The search covers 9 crystals that contain phosphorus. Its aim is an effective electron mass of 0.047 mₑ, within 0.010 mₑ. Each step is one calculation with r2SCAN in GPAW. The crystal structures had been relaxed beforehand with PBEsol. Each candidate has a band gap from earlier calculations. These values are collected in the table.

<table>
<tr><th>candidate</th><th>structure</th><th>band gap (eV)</th></tr>
<tr><td>GaIn5As2P4</td><td>P1</td><td>0.91</td></tr>
<tr><td>Rb4HgP2</td><td>R-3m</td><td>1.11</td></tr>
<tr><td>Ga5In3P8</td><td>Pm</td><td>1.55</td></tr>
<tr><td>In2AsP</td><td>P-4m2</td><td>0.58</td></tr>
<tr><td>Ga5InAs2P4</td><td>P1</td><td>1.41</td></tr>
<tr><td>Ga5InP6</td><td>Pmm2</td><td>1.74</td></tr>
<tr><td>KPTeH2O3</td><td>Cm</td><td>3.49</td></tr>
<tr><td>Al2PN</td><td>Cm</td><td>0.79</td></tr>
<tr><td>B6P</td><td>R-3m</td><td>2.70</td></tr>
</table>

Earlier results for crystals that contain phosphorus show a trend. Those with a larger band gap mostly have a larger effective electron mass. This guides the choice of candidate.

First, Ga5InP6 is calculated. It gives 0.321 mₑ. The value is too high. The search moves to a smaller band gap. For In2AsP, with 0.58 eV, the result is 0.041 mₑ. This result meets the target of 0.047 mₑ. The search ends with this crystal.